Dependence of the volume per atom of Ge3Sb2Te3Se3 (C2/m) on biaxial strain in the (001) plane

The biaxial strain in the (001) plane at which Ge3Sb2Te3Se3 (C2/m) has a volume per atom of 27.098 Å³ (tolerance 0.040 Å³) is determined from a series of PBEsol calculations with GPAW. Calculations are available only at 0, +0.8, +1.6 and +2.4 %.

Starting at 0 %, the value obtained is 26.258 Å³. The result is too low. The next setting, +0.8 %, was taken on the side indicated by the fact that stretching a crystal usually gives it more volume. It gave 26.532 Å³. A straight line through the last two results puts the target near +2.45 %. At +2.4 %, the nearest setting available, the value is 27.081 Å³. This meets the target within the tolerance. No further runs were made.